At which thickness of a film with (11-20) faces does the ionisation energy of ZnCdSe2 (P3m1) reach 5.72 eV, within 0.01 eV? Calculations with PBEsol in the unnamed plane-wave code answer this. The available settings are 6.2, 8.2, 10.3 and 12.4 Å. Runs at other settings are not possible.

The search starts at 12.4 Å with a result of 5.69 eV. Result of the first run, at the edge of the range: too low. The search therefore moves to the only side left and runs 8.2 Å, obtaining 5.83 eV.

Next run at 10.3 Å, between 8.2 Å and 12.4 Å, which bracket the target. It gives 5.72 eV. With this result inside the tolerance, the search for 5.72 eV is complete.

The following table gives every run in order of execution.

| thickness (Å) | ionisation energy (eV) |
|---|---|
| 12.4 | 5.69 |
| 8.2 | 5.83 |
| 10.3 | 5.72 |